Screening crystals that contain phosphorus for a target Young's modulus

Among 11 crystals that contain phosphorus, the search looks for one with a Young's modulus of 72.0 GPa, within 8.0 GPa. Each candidate is calculated separately with PET-OMat-S in UPET.

Earlier calculations give the formation energy of each candidate, listed below.

```
candidate           formation energy (eV/atom)
AlGa2AuP4 (Pm)                          -0.255
Al4SbAsP2 (R3m)                         -0.416
TaNb3P4 (Pmm2)                          -0.975
TaNbP2 (P-6)                            -0.386
InTlPt10AsP (Pmm2)                      -0.290
Y3Sc3FeP2 (Amm2)                        -0.717
Ga8P3N5 (P3m1)                          -0.262
Cr3P (I-42m)                            -0.334
In4Sb3P (P-43m)                         -0.113
Al7InP4N4 (Cm)                          -0.715
In5Sb2AsP2 (Cm)                         -0.158
```

In crystals that contain phosphorus, the Young's modulus is mostly lower when the formation energy is higher, as earlier results show. The search uses this trend to pick candidates. The search starts with In4Sb3P, which gives 52.8 GPa. The result lies below the target. Next is In5Sb2AsP2, whose formation energy of -0.158 eV/atom is lower, and the calculation gives 62.8 GPa. To raise the result, the search moves to a lower formation energy, choosing AlGa2AuP4 (-0.255 eV/atom). Its result is 72.7 GPa. The value meets the target 72.0 GPa within the tolerance, so this crystal is the result of the search.